### Finding the strain along [0001] under uniaxial stress at which GaAlN2 (P3m1) reaches a target volume per atom

The goal is a volume per atom of 11.31 Å³ for GaAlN2 (P3m1), within 0.01 Å³, by adjusting the strain along [0001] under uniaxial stress. The runs below were done with PBE in VASP. Of all the settings one might want, only -1.5, -0.75, 0, +0.75 and +1.5 % can actually be computed.

I started at -0.75 %, which gives 11.15 Å³.
Here it helps to recall that stretching a crystal usually gives it more volume. The value is currently too low, so the next run uses 0 % and gives 11.20 Å³.
Drawing a straight line through the last two points puts the target near +1.65 %. I used +1.5 %, the closest available setting, and got 11.31 Å³.
That falls within the tolerance around the target, which ends the search.